At which number of layers does the electron affinity of GeSe (Pnma) come to 3.855 eV, within 0.020 eV? The question is addressed by calculations with LDA, carried out in GPAW 26.7.0. The calculations start from structures previously relaxed with rev-vdW-DF2. Because the runs were restricted to 1, 2, 3 and 4 layers, intermediate settings are not considered here.

At 4 layers, the initial calculation yields 3.996 eV. Because the opening run at the extreme end of the range already produced a value above the target, the search could move in one direction only. At 3 layers the result was 3.937 eV.

The last step moved in the right direction but not far enough. A run further on, at 2 layers, gives 3.851 eV. Since the target of 3.855 eV is met within the tolerance, the search stops here.